Locating the pressure at which ZnSnTe2 (R-3m) reaches a target lattice parameter c

Using VASP with PBEsol, we locate the pressure at which ZnSnTe2 (R-3m) reaches a lattice parameter c of 20.5923 Å to within 0.0200 Å. The available settings are limited to 0, 1, 2, 3 and 4 GPa.

Our starting point is 0 GPa, with a result of 20.7704 Å.

The current value is too high. Since pressure usually shortens the lattice parameters, the next run uses 2 GPa and gives 20.5832 Å.

The search ends at 2 GPa, which gives 20.5832 Å and thus meets the target.